The question was which of these 10 crystals with the rock-salt structure has an effective electron mass of 0.15 mₑ, give or take 0.01 mₑ. I ran the candidates one by one with r2SCAN in VASP.

The table lists the minimum direct gap of every candidate. These values come from earlier calculations.

```
candidate,minimum direct gap (eV)
SrSe,3.24
CaO,4.59
MgO,5.73
SrTe,2.89
SrS,3.38
InF,1.11
NaCl,6.04
SrO,3.85
PbTe,1.09
CaS,3.65
```

The choice follows a trend seen for crystals with the rock-salt structure: where the minimum direct gap is larger, the effective electron mass is mostly larger too.

I started with InF, which gave 0.19 mₑ. Too high. Next was PbTe, with a smaller minimum direct gap of 1.09 eV. The result was 0.15 mₑ. That matches 0.15 mₑ within the tolerance. This is the one. It took two runs.